At which pressure does the basal-plane Drude plasma energy of Pt2Si (I4/mmm) reach 6.077 eV, within 0.005 eV? This is determined here through PBEsol calculations in the unnamed code. The admissible settings are limited to 0, 2, 4, 6 and 8 GPa.

Starting at 0 GPa, the value obtained is 6.023 eV. An extreme setting was used for the first run, and the resulting value fell short of the target. The remaining settings all lie on one side of it. Of these, 4 GPa came next and gave 6.075 eV. This meets the target within the tolerance. The search concludes after two runs.